# Cd4PbSeS4 (I-4m2): adjusting biaxial strain in the (100) plane to reach a target in-plane stress

The aim is to find the biaxial strain in the (100) plane at which Cd4PbSeS4 (I-4m2) has an in-plane stress of -1.1 GPa, to within 0.2 GPa. The runs use LDA in VASP. The settings available for the runs are -3, -1.5, +1.5 and +3 %, and no others.

At +3 %, the first result is 2.5 GPa. The value so far is too high. Since more stretching needs more tensile stress, we move to -1.5 %, which gives -1.2 GPa. That is within the tolerance, and the search ends after two runs. The runs, interpolated, would give exactly -1.1 GPa at about -1.38 %.